Finding which of the 10 crystals that contain tellurium has a minimum direct gap of 1.959 eV, within 0.080 eV, meant calculating the candidates one after the other, which I did with LDA in PySCF. The crystal structures themselves had been relaxed beforehand with PBEsol. I started from the known mean atomic mass of each candidate, listed in the table below.

| candidate | structure | mean atomic mass (u) |
|---|---|---|
| Li2Te | antifluorite | 47.16 |
| Pb6Te2Se3S | Pm | 147.28 |
| GeTe | R3m | 100.11 |
| Pb3TeSeS | I4mm | 143.37 |
| Rb2Te | antifluorite | 99.51 |
| GeTe | rock salt | 100.11 |
| Ag2HgSiTe3S | Cm | 107.41 |
| VCu3Te4 | P-43m | 94.00 |
| Sn2Pb8Te5Se5 | Cm | 146.39 |
| Cs2TeBr6 | Fm-3m | 96.98 |

Among crystals that contain tellurium, a higher mean atomic mass has mostly gone with a smaller minimum direct gap in earlier results, which helped decide which candidate to try.

1. My first choice was Li2Te, and its minimum direct gap turned out to be 3.103 eV.
2. Since the result was above the target, I moved to Cs2TeBr6, with a higher mean atomic mass of 96.98 u, and got 2.138 eV.
3. A straight line through the last two results puts the target at a mean atomic mass of about 106.22 u. Of the crystals left, Ag2HgSiTe3S comes nearest, at 107.41 u, and it gave 0.327 eV.
4. On a straight line through the previous two points the target falls at a mean atomic mass of about 98.01 u. Taking the nearest candidate left, Rb2Te (99.51 u), gave 1.959 eV.

This is therefore the crystal the search was meant to find, reached after four runs.